## Finding the right biaxial strain in the plane normal to [001] for a target band gap in ZnSiP2 (chalcopyrite)

Using PBE in the unnamed code, I looked for the biaxial strain in the plane normal to [001] at which the band gap of ZnSiP2 (chalcopyrite) equals 1.28 eV to within 0.01 eV. The settings available to me were limited to 0, +0.75, +1.5, +2.25 and +3 %.

The first calculation, at 0 %, comes out at 1.36 eV. At the edge of the available range, the first setting gives a value above the target. The search is thus restricted to one side. Setting +0.75 % is tried next and yields 1.28 eV. This is within the tolerance, so the search is over.